For TaNbW2As8 (Cm), the density depends on biaxial strain in the (100) plane. The aim is a value of 10.38 g/cm³, within 0.02 g/cm³. The calculations are done with PBEsol in VASP. The settings at which a calculation may be performed are restricted to -3, -2, -1 and 0 %.

The first result is 9.98 g/cm³. It comes from the run at 0 %. So far the result was too low. It is known that stretching a crystal usually lowers its density. That pointed to -2 % as the next setting. The run gave 10.25 g/cm³. A linear estimate puts the target near -3.0 %. The nearest setting available is -3 %. There the result is 10.39 g/cm³. The target is met within the tolerance. That ends the search after three runs.

The next table gathers the runs. Each row is one run, in the order it was made.

```
strain (%)	density (g/cm³)
0	9.98
-2	10.25
-3	10.39
```